The aim is to find the share of O replaced by N at which the lattice parameter a of WMoO6 (P4mm) comes to 5.323 Å, within 0.001 Å, using PBEsol calculations in VASP 6.6.1. The accessible settings are limited to 0, 4.17, 8.33 and 16.67 %, and no intermediate values can be run.

At 4.17 %, the first run gives 5.314 Å. To find the direction, a second run is made at 0 %, because the first value is too low. The result is 5.304 Å. A straight line through the last two runs reaches the target at about 7.9 %. The nearest available setting is 8.33 %, which gives 5.322 Å. This is within the tolerance of the target, and the search ends.

Below, each run described above appears in the sequence in which it was performed.

```
share replaced (%)  a (Å)
4.17                5.314
0                   5.304
8.33                5.322
```